Spline MEAM calculations in LAMMPS are used to find the pressure at which the volume per atom of Mo (bcc) equals 15.80 Å³ to within 0.02 Å³. Runs are available at 0, 1.5, 3 and 6 GPa and at no other settings.

The first run, at 0 GPa, gives 15.89 Å³. The value obtained so far is too high. Since pressure lowers the volume per atom, the next run uses 3 GPa, which gives 15.70 Å³.

At 1.5 GPa, the available setting closest to the linear estimate of 1.4 GPa from the last two runs, the result is 15.79 Å³. The result is close enough to the target of 15.80 Å³, and no further runs are needed.